A crystal with a band gap of 0.7 eV (tolerance 0.1 eV) is sought among 11 crystals of space group R3m. Each candidate is calculated in turn, using PBEsol+D3 in SIESTA 5.4.2. Earlier calculations give the mean nearest-neighbour distance of all candidates. They are collected in the following table.

| candidate | mean nearest-neighbour distance (Å) |
|---|---|
| AlInAs2 | 2.50 |
| ZnCd3SeS3 | 2.39 |
| CdZnS2 | 2.36 |
| ZnCdTe2 | 2.68 |
| BiSbSe3 | 2.87 |
| MgZn4SeS4 | 2.34 |
| Al2SeS | 2.39 |
| Al2Ga3Sb5 | 2.65 |
| Al2O3 | 1.86 |
| Ga2TeSe | 2.50 |
| AlInAsP | 2.43 |

The selection was guided by earlier results for crystals of space group R3m, according to which those with a larger mean nearest-neighbour distance mostly have a smaller band gap. Starting with Al2O3, a band gap of 4.2 eV is obtained. The value exceeds the target. A larger mean nearest-neighbour distance is chosen, that of Al2Ga3Sb5 (2.65 Å), giving 0.4 eV. Too low. Next is AlInAs2, whose mean nearest-neighbour distance is smaller (2.50 Å). Result: 0.7 eV. This matches the target within the tolerance, and the search ends with this crystal.